Target: a mean nearest-neighbour distance of 2.5376 Å, within 0.0100 Å. The candidates are 8 crystals of space group P2_1/m. We run PBE calculations in CP2K, one crystal after another.

We list the mean atomic mass of each candidate, which is already known.

```
candidate,mean atomic mass (u)
NbMoAs2,85
Ni2SiGe,55
Pt2SiGe,123
Pd2SiGe,78
GeSn2As4,87
TaNbS5,62
CoNi2IrSi4,60
HfTiSi2,71
```

We pick candidates using earlier results for crystals of space group P2_1/m. In that group, mean atomic masses and mean nearest-neighbour distances mostly rise together.

The search begins with NbMoAs2, which gives 2.5607 Å.

The result is above the target. The next candidate should have a lower mean atomic mass. We take HfTiSi2, whose mean atomic mass is 71 u, and get 2.5373 Å.

The result is close enough to the target. So this crystal is the one we wanted.